# A search of crystals that contain germanium by effective hole mass

The goal is to find which of 12 crystals that contain germanium has an effective hole mass of 0.5 mₑ, within 0.1 mₑ. The effective hole mass is calculated with PBEsol in Quantum ESPRESSO, one candidate at a time.

The table below lists the minimum direct gap of each candidate. These values come from earlier calculations.

```
candidate         structure  minimum direct gap (eV)
HfSiGe4N8               R3m                      1.9
Li2ZnGeTe2Se2            P1                      1.5
Sr6GeO8               Fm-3m                      1.9
CsKGe2Cl6            P4/mmm                      0.5
Mg4Hf2SiGeN8             P1                      2.9
Cd2SiGeN4              P2_1                      1.7
MgGe2SnN4                Cm                      1.5
TiSi2GeO8              Immm                      1.6
SiGeSn2O8              Immm                      1.4
ZrPdGe         half-Heusler                      1.2
RbGeI2Br                 Cm                      0.7
BeAg2GeS4               I-4                      1.3
```

Earlier results for crystals that contain germanium show a trend. Those with a larger minimum direct gap mostly have a larger effective hole mass. We use this to guide the choice. First, RbGeI2Br is calculated. The result is 0.1 mₑ. The result falls short of the target. The next crystal needs a larger minimum direct gap. ZrPdGe fits this with 1.2 eV. Its result is 0.5 mₑ. The target of 0.5 mₑ is met within the tolerance. The search over crystals took two runs.